Which biaxial strain in the (001) plane brings LuTaO4 (P2/c) to the wanted effective electron mass?

The task is to find the biaxial strain in the (001) plane that brings the effective electron mass of LuTaO4 (P2/c) to 2.5 mₑ, within 0.1 mₑ. Calculations with PBE in CP2K 2026.2 answer it. We relax the crystal structures with PBEsol before these calculations. At present the workflow accepts just the settings 0, +1, +2 and +3 %.

The first result is 1.9 mₑ, at 0 %. Because the first run starts at the end of the available range and falls short of the target, the search continues only on the remaining side. Setting +2 % follows and yields 2.1 mₑ.

We keep the direction and extend the step to +3 %. The result is 2.4 mₑ. That meets the tolerance, and the search for 2.5 mₑ ends here.